Matching a target Young's modulus within a set of crystals of space group R-3m

We search 9 crystals of space group R-3m for a Young's modulus of 32 GPa, within 5 GPa, and calculate the Young's modulus for one candidate at a time with SevenNet-l3i5 in SevenNet.

Earlier calculations supply the mean nearest-neighbour distance for all candidates, and I list them here.

```json
[
  {"candidate": "YInN2", "mean nearest-neighbour distance (Å)": 2.39},
  {"candidate": "Hf5Al2C3", "mean nearest-neighbour distance (Å)": 2.42},
  {"candidate": "MnNiTe2", "mean nearest-neighbour distance (Å)": 2.67},
  {"candidate": "Mg3ZnO4", "mean nearest-neighbour distance (Å)": 2.13},
  {"candidate": "Hf2Ti2CN3", "mean nearest-neighbour distance (Å)": 2.20},
  {"candidate": "Mg2Pt3O8", "mean nearest-neighbour distance (Å)": 2.06},
  {"candidate": "MgMn2Ni4Si", "mean nearest-neighbour distance (Å)": 2.42},
  {"candidate": "In2AuPtGe2", "mean nearest-neighbour distance (Å)": 2.72},
  {"candidate": "ZrW3C4", "mean nearest-neighbour distance (Å)": 2.21}
]
```

To choose the next candidate, I rely on earlier results for crystals of space group R-3m: those with a larger mean nearest-neighbour distance mostly have a lower Young's modulus.

1. Our first calculation treats MgMn2Ni4Si and gives a Young's modulus of 89 GPa.
2. This is above the target, so we pick a crystal with a larger mean nearest-neighbour distance next: MnNiTe2, with a mean nearest-neighbour distance of 2.67 Å. It gives 78 GPa.
3. Since the last value is too high, the next candidate is In2AuPtGe2, with a larger mean nearest-neighbour distance of 2.72 Å. We obtain 29 GPa.

This matches 32 GPa within the tolerance, so the search ends here after three runs.